# Ca3Al2N4 (C2/c): finding the strain along [001] under uniaxial stress that gives the wanted band gap

This report tracks a search: we vary the strain along [001] under uniaxial stress for Ca3Al2N4 (C2/c) until its band gap reaches 2.438 eV within 0.010 eV, calculating with PBE in Quantum ESPRESSO. At present the workflow accepts just the settings -2, -1, 0, +1 and +2 %.

The first result is 2.540 eV, at 0 %. Too high so far. To learn which way to go, we add a run at +1 %, which gives 2.588 eV. The last two runs define a straight line that meets the target at roughly −2.1 %. We take −2 %, the nearest available setting, and obtain 2.439 eV. The result matches 2.438 eV within the tolerance, and the search stops after three runs.